## Which of the crystals of space group C2 has the desired longitudinal speed of sound?

We search among 12 crystals of space group C2 for one whose longitudinal speed of sound equals 7.27 km/s to within 0.10 km/s. Each candidate is calculated in turn, using PET-OMat-S in UPET 0.3.1. Earlier calculations give the volume per atom of each candidate, and these values are listed in the table below.

```
candidate,volume per atom (Å³)
Ga3In2As5,26.0
CsRbLa2Si8,24.3
AlIn3Ag4Se8,28.0
ZrTi2NbSi6Ge2,15.5
Zn2Ge2As3P,22.7
CdAg2SiSe2S2,24.5
Cu6TeSCl2,18.4
Cd4Sb6ICl,34.6
TiNbSi3Ge,15.0
Al2Cu2Te3S,25.3
CoCu2SnTe4,28.2
Mg2Si2AsP3,21.9
```

In earlier results for crystals of space group C2, a larger volume per atom has mostly been accompanied by a lower longitudinal speed of sound. We use this trend to decide which of the candidates to examine. The first candidate is Cd4Sb6ICl, and its longitudinal speed of sound comes out as 2.59 km/s. Since the value lies below the target, we turn to a crystal with a smaller volume per atom, namely Cu6TeSCl2 with 18.4 Å³, and obtain 3.88 km/s. Being below the target, the result points toward a smaller volume per atom, so we calculate TiNbSi3Ge (15.0 Å³) and find 7.24 km/s. With that, the search is over, since this crystal matches the target within the tolerance after three runs.